Goal: among 10 crystals that contain copper, find one with a minimum direct gap of 1.8 eV, within 0.1 eV. Minimum direct gap is calculated one candidate at a time with HSE06 in VASP. Known mean atomic mass for each candidate:

```
candidate    structure  mean atomic mass (u)
CuInS2           I-42d                    61
GaCuTe2          I-42d                    97
Cu2HgSiTe3S         Cm                    96
ScCuS2            R-3m                    43
CaCu2O2       I4_1/amd                    40
AlGaCu2Se4         I-4                    67
BaCu2O2       I4_1/amd                    59
ScCuSe2           R-3m                    67
MgCuAgSiS4         I-4                    44
GaInCuAgSe4        I-4                    84
```

Guide for the selection: in earlier results for crystals that contain copper, mean atomic masses and minimum direct gaps mostly move in opposite directions.

MgCuAgSiS4 is run first and gives 2.8 eV. The result is above target, so AlGaCu2Se4, with a higher mean atomic mass of 67 u, is next. It gives 1.8 eV. The result is close enough to 1.8 eV, so this crystal is the one. Search finished.